### Screening crystals that contain hydrogen by elastic constant C33

We calculate the elastic constant C33 of 13 crystals that contain hydrogen one by one with PBEsol in VASP until one reaches 255.73 GPa within 6.00 GPa. The following table shows the volume per atom of each candidate, taken from earlier calculations.

```json
[
  {"candidate": "RbTlH2", "structure": "P4/mmm", "volume per atom (Å³)": 19.553},
  {"candidate": "Zr3TiH8", "structure": "I4/mmm", "volume per atom (Å³)": 8.462},
  {"candidate": "Ga2PbH2", "structure": "P-3m1", "volume per atom (Å³)": 15.013},
  {"candidate": "Li2HCl", "structure": "R-3m", "volume per atom (Å³)": 12.702},
  {"candidate": "Ca2AsH", "structure": "P4/mmm", "volume per atom (Å³)": 21.298},
  {"candidate": "BaAlSiH", "structure": "P3m1", "volume per atom (Å³)": 20.500},
  {"candidate": "BeH2", "structure": "rutile", "volume per atom (Å³)": 5.561},
  {"candidate": "Mg3H2Cl4", "structure": "I4/mmm", "volume per atom (Å³)": 21.412},
  {"candidate": "LiHF2", "structure": "R-3m", "volume per atom (Å³)": 8.405},
  {"candidate": "SrAlSiH", "structure": "P3m1", "volume per atom (Å³)": 18.423},
  {"candidate": "Zn2AsH", "structure": "P4/mmm", "volume per atom (Å³)": 13.961},
  {"candidate": "Cs2HF", "structure": "R-3m", "volume per atom (Å³)": 28.293},
  {"candidate": "CaGeBH", "structure": "P3m1", "volume per atom (Å³)": 13.037}
]
```

Earlier results for crystals that contain hydrogen show that those with a larger volume per atom mostly have a lower elastic constant C33. This guides the choice of candidates.

For the first candidate, Li2HCl, the calculation yields 65.27 GPa.

This is too low, so we turn to a crystal with a smaller volume per atom: LiHF2, with 8.405 Å³, which gives 212.05 GPa.

To bring the result up, we take a crystal with a smaller volume per atom, namely BeH2 at 5.561 Å³. Its result is 255.83 GPa.

The result matches the target within the tolerance, which identifies this crystal as the one sought.